This search looked among 15 crystals of space group Imm2 that contain nitrogen for one with a Young's modulus of 152 GPa, within 8 GPa. Candidates were calculated one after another using MACE-MPA-0 in MACE 0.3.16.

The volume per atom of each candidate was known from earlier calculations and is listed below.

| candidate | volume per atom (Å³) |
|---|---|
| Al3P2N | 16.7 |
| GaIn2AsN2 | 18.0 |
| HfTi3NbN5 | 10.3 |
| Hf2Ti2TaN5 | 10.7 |
| ZrTiVN3 | 10.3 |
| NbVN2 | 10.0 |
| TiMo3CN | 12.3 |
| TaCrN2 | 9.7 |
| ScAlGaN3 | 10.0 |
| Al3Ga2AsN4 | 13.1 |
| Al2GaAsN2 | 13.9 |
| Ti3MoN2 | 12.5 |
| Hf2Nb3C2N3 | 11.4 |
| Cr3MoN2 | 10.3 |
| Hf2Ti3C2N3 | 10.7 |

In earlier results for crystals of space group Imm2 that contain nitrogen, those with a larger volume per atom mostly had a lower Young's modulus, and this trend guided the search.

The first candidate was Hf2Nb3C2N3, with a Young's modulus of 215 GPa.

Since the value was too high, Al3Ga2AsN4 was calculated next, as its volume per atom of 13.1 Å³ was larger. The result was 170 GPa.

From the last two results, a straight line pointed to a volume per atom of about 13.8 Å³. The remaining crystal closest to this was Al2GaAsN2, with 13.9 Å³. Its result was 147 GPa.

This crystal met the target of 152 GPa and was therefore the one sought.